Using PBEsol in the unnamed code, we searched for the thickness of a film with (100) faces at which Pb3O4 (Pbam) has an ionisation energy of 6.117 eV, within 0.010 eV. Only 6.8, 10.2, 13.6 and 17 Å are available as settings for the runs.

The first run, at 17 Å, gives 6.015 eV. An extreme setting was tried first. It gave a value that was too low, which left settings on one side only. The second run, with 13.6 Å, gave 6.054 eV. The value moved toward the target but did not reach it. The next run, at 10.2 Å, gives 6.117 eV. This meets the target within the tolerance. The search required three runs.